We search for the biaxial strain in the (001) plane at which the maximum atomic spin moment of MnFe2Co4Ni5 (Pmm2) reaches 2.891 μB within 0.005 μB, using PBE calculations in GPAW. The available settings are limited to -0.8, 0, +0.8 and +1.6 %.

A first run at 0 % gives a value of 2.925 μB. This is too high, and a single run does not show which way to go, so we add a run at +1.6 %. It gives 2.980 μB. From a straight line through the two most recent runs, the target lies at roughly −0.99 %. At −0.8 %, the closest available setting, we find 2.888 μB. This satisfies the tolerance, and the search concludes.

The table that follows gives each run described above, in chronological order.

| strain (%) | max. spin moment of an atom (μB) |
|---|---|
| 0 | 2.925 |
| 1.6 | 2.980 |
| −0.8 | 2.888 |